**The thickness of a film with (001) faces that gives ScN (rock salt) a chosen minimum direct gap**

For ScN (rock salt), the minimum direct gap depends on thickness of a film with (001) faces. The aim is a value of 0.39 eV, within 0.01 eV. The calculations are done with r2SCAN in the unnamed code. The settings at which a calculation may be performed are restricted to 6.7, 8.9, 11.2 and 13.4 Å.

The search begins at 8.9 Å. There the value is 0.45 eV. The value is above the target. The direction is not yet known. A second run at 6.7 Å gives 0.54 eV.

Wrong direction. The next setting is 13.4 Å, on the opposite side. Its result is 0.35 eV. The results at 8.9 Å and 13.4 Å bracket the target. A run at 11.2 Å lies in between. It gives 0.39 eV. This is within the tolerance. The search ends here.